Which of 15 crystals of space group Cm has a volume per atom of 24.69 Å³, within 0.70 Å³? We calculate the volume per atom one candidate at a time with PET-OMAD-S in UPET. The mean atomic mass is already known for every candidate and is listed in the table below.

| candidate | mean atomic mass (u) |
|---|---|
| GaB2SbN2 | 40 |
| Al2GaInN4 | 37 |
| AlGaIn4As5P | 80 |
| ZnCd2Te2S | 96 |
| SiGe6Sn | 73 |
| Ga2In4Sb2AsP3 | 84 |
| Si3GeSnC3 | 39 |
| Al3GaIn2As3P3 | 58 |
| ZrHfTi2O8 | 41 |
| GaIn3Sb4 | 113 |
| BiSbTe2S | 124 |
| Pb4Te2SeS | 149 |
| Ga5InN6 | 46 |
| In2Sb2Te5Se | 119 |
| Al2Ga3As2P3 | 51 |

Among crystals of space group Cm, a higher mean atomic mass has mostly gone with a larger volume per atom in earlier results, which helped direct the search.

The first candidate is In2Sb2Te5Se, whose volume per atom comes out as 29.62 Å³. With the result too high, the search moves to ZnCd2Te2S, whose mean atomic mass of 96 u is lower, and obtains 28.65 Å³. This is too high, so a crystal with a lower mean atomic mass comes next: AlGaIn4As5P, whose mean atomic mass is 80 u. It gives 25.87 Å³. A straight line through the last two results puts the target at a mean atomic mass of about 73 u. Of the remaining candidates, SiGe6Sn comes closest (73 u), and it gives 23.80 Å³. After four runs, no untried candidate remains with a mean atomic mass between 73 u and 80 u, which is the interval where the results and the guiding rule place the wanted crystal. Of the crystals computed, SiGe6Sn came closest, with 23.80 Å³.